Calculations with PBEsol in Quantum ESPRESSO tell us at which biaxial strain in the (100) plane the volume per atom of Zr3TiO8 (C222) equals 13.393 Å³ within 0.010 Å³. The available runs use -2.25, -1.5, -0.75 and 0 %, and nothing lies in between.

Starting at 0 %, we find 13.469 Å³.

So far the value is too high. We know that stretching a crystal usually gives it more volume. This points to -1.5 % as the next setting, and it yields 13.311 Å³.

A linear estimate from the last two runs puts the target near -0.72 %. We run the nearest available setting, -0.75 %, and obtain 13.392 Å³.

This meets the target of 13.393 Å³ within the tolerance, after three runs in total.